**Finding the right biaxial strain in the (0001) plane for a chosen volume per atom in Si6SnC (R3m)**

The task is to find the biaxial strain in the (0001) plane at which Si6SnC (R3m) has a volume per atom of 19.50 Å³, within 0.02 Å³, using PBE calculations in VASP. The search is confined to 0, +0.5, +1 and +1.5 %, as these are the only settings at which runs can be made.

The first run, at 0 %, gives 19.07 Å³. It is well established that stretching a crystal usually gives it more volume. Given that the current value is too low, +1 % is the natural next choice, and it yields 19.36 Å³. A linear estimate puts the target at about +1.48 %. With +1.5 % as the closest available setting, the calculation returns 19.50 Å³. Close enough: the search is complete.

Here are all of those runs side by side, in the order in which they were carried out.

\begin{tabular}{lr}
\hline
strain (\%) & volume per atom (Å³) \\
\hline
0 & 19.07 \\
1 & 19.36 \\
1.5 & 19.50 \\
\hline
\end{tabular}